Calculations with PET-OMAD-S, performed in UPET for one candidate at a time, are used to find which of 12 point defects in crystals that contain hafnium has a change in volume per atom of 11.67 % to within 0.20 %.

For each candidate, the distance to the site's neighbours is available from earlier calculations. The values are as follows.

```
candidate	crystal structure	defect	mean distance to neighbours (Å)
Hf3MoN4	Pmn2_1	16.7% Nb	2.21
HfNbAlC	P-3m1	25% Sc	2.25
MgHfB4	Pmmm	12.5% Ti	2.45
HfN	rock salt	P-doped, cell of 32 atoms	2.41
CaHfAs2	R-3m	Zr-doped, −0.5% biaxial strain in the (0001) plane, cell of 28 atoms	2.72
HfWN2	P-6m2	25% O	2.31
HfSnTe2S2	Imma	Bi-doped, cell of 24 atoms	2.78
Hf2CN	R-3m	25% Zr, −0.5% biaxial strain in the (0001) plane	2.32
Zr2HfN3	P-3m1	25% Ta	2.20
Hf2CO	R-3m	25% N	2.30
Hf2Ti3CN4	R3m	16.7% Zr	2.24
Zr2Hf2WC5	R-3m	20% N	2.30
```

Among point defects in crystals that contain hafnium, a larger distance to the site's neighbours has in earlier results mostly gone with a larger change in volume per atom, and the selection is guided accordingly. Starting with HfNbAlC with 25% Sc, one obtains a change in volume per atom of 0.46 %. As the result falls short of the target, the next candidate should have a larger distance to the site's neighbours. Zr-doped CaHfAs2, at 2.72 Å, is chosen and yields 0.10 %. The result for Zr-doped CaHfAs2 moved away from the target, contrary to the rule of thumb. The distance to the site's neighbours is evidently not the only factor, and the search continues. Since the result is too low, the search moves to a larger distance to the site's neighbours. The candidate Bi-doped HfSnTe2S2, whose distance to the site's neighbours is 2.78 Å, gives 11.58 %. This result matches the target within the tolerance, so the crystal is the one being looked for. The search required three runs.